At what biaxial strain in the (001) plane does the density of V6PdPt (Pm-3) come to 9.22 g/cm³, within 0.02 g/cm³? I answered this with PBEsol calculations in VASP 6.6.1. Because the available runs cover just -1.5, -0.75, 0, +0.75 and +1.5 %, the question can only be answered to the resolution of these settings.

A first run was made at 0 %, and the result is 9.40 g/cm³. It is known that stretching a crystal usually lowers its density. As the result up to this point was too high, this pointed towards +1.5 %, which gave 9.21 g/cm³. This is within the tolerance, so the search ended here. If the runs are interpolated, a value of exactly 9.22 g/cm³ would occur at roughly +1.421 %.